## Searching crystals of four elements for a wanted minimum direct gap

The goal is a minimum direct gap of 1.1 eV, within 0.1 eV. The candidates are 9 crystals of four elements. We compute them one by one using PBEsol0 in VASP. The geometries were fixed in advance. They had been relaxed with r2SCAN. The mean atomic mass is available for all candidates. Here are the values:

```
candidate           mean atomic mass (u)
La2AlBiO6 (P-6m2)                     61
YScIn2N4 (Cm)                         52
CdCu2SnSe4 (I-42m)                    84
SrTi2PbO6 (P4/mmm)                    49
ScTaPb2O6 (P4/mmm)                    74
MgCu2GeSe4 (I-42m)                    67
Ca2MgWO6 (Fm-3m)                      38
TiNbSbO6 (P-1)                        40
BaTi2PbO6 (P4/mmm)                    54
```

Here is a rule of thumb for crystals of four elements. When the mean atomic mass is higher, the minimum direct gap is mostly smaller. Earlier results support this, and we use it to choose.

The search begins with TiNbSbO6. Its minimum direct gap is 4.0 eV.

The result is too high, so the next mean atomic mass should be higher. ScTaPb2O6 has 74 u. It gives 3.8 eV.

The value is above the target. Next comes a crystal with a higher mean atomic mass: CdCu2SnSe4, at 84 u. Its result is 1.1 eV.

This is close enough to 1.1 eV. So this crystal is the one we wanted.